This search looked among 14 crystals that contain nickel for one with a mean nearest-neighbour distance of 2.667 Å, within 0.030 Å. Candidates were calculated one after another using r2SCAN+rVV10 in the unnamed plane-wave code. The mean atomic mass was available for all candidates before the search and is shown in the following table.

```
candidate       structure  mean atomic mass (u)
SrNiGe3              I4mm                 72.84
Nb2Ni              I4/mcm                 81.50
Y2ZnNiO6              R-3                 39.79
FeNiPt2            P4/mmm                126.17
Fe7Ni2              P-31m                 56.48
NiO2             I4_1/amd                 30.23
Sr2NiCuAs2          P-6m2                 74.55
Y4NiPt3Sb4          P-43m                123.88
Ni3CuO4              Fmmm                 37.95
YNi2Si2            I4/mmm                 52.49
GaNi3          Cu3Au type                 61.45
Hf6CoNi3Si6            Cm                 92.15
ZnNiSb       half-Heusler                 81.94
NiSe2           CdI2 type                 72.21
```

The choice of the next candidate was guided by earlier results for crystals that contain nickel: in these, a higher mean atomic mass was mostly found together with a larger mean nearest-neighbour distance.

The search began with Fe7Ni2, whose mean nearest-neighbour distance came out as 2.483 Å. The value fell short of the target, so the search moved to a higher mean atomic mass, taking Sr2NiCuAs2 (74.55 u). It gave 2.662 Å. With this, the crystal matching 2.667 Å had been found, after two runs.